Calculations with PET-OMAD-S in UPET were run for MoP2 (C2/m) to find the biaxial strain in the (001) plane giving a mean nearest-neighbour distance of 2.4162 Å, within 0.0030 Å. Only the settings -1.5, 0, +1.5 and +3 % were accessible to the calculations.

At 0 %, the first calculation gave 2.3804 Å. So far the value had been too low. It is established that stretching a crystal usually moves its atoms apart, so +1.5 % was chosen for the next run, and it gave 2.3970 Å. Drawing a straight line through the last two results gave about +3.2 % for the target. The run at +3 %, the nearest possible setting, gave 2.4143 Å. With this result inside the tolerance, the search was complete after three runs.